Target mean nearest-neighbour distance of HgTe (zinc blende) by varying the pressure

Question: which pressure gives HgTe (zinc blende) a mean nearest-neighbour distance of 2.809 Å, to within 0.007 Å? Runs with UPET at the PET-MAD-S 1.6 level settle it. Runs are available only at 0, 2, 4 and 8 GPa.

At 4 GPa, the starting value is 2.770 Å. 0 GPa is run next, because the value is too low and pressure usually brings the atoms closer together. It gives 2.849 Å.

A linear estimate from the last two runs puts the target at about 2.0 GPa, so we run the closest setting, 2 GPa, and get 2.805 Å. That matches 2.809 Å within tolerance, so the search stops here, after three runs.

In order of execution, the runs were as follows.

| pressure (GPa) | mean nearest-neighbour distance (Å) |
|---|---|
| 4 | 2.770 |
| 0 | 2.849 |
| 2 | 2.805 |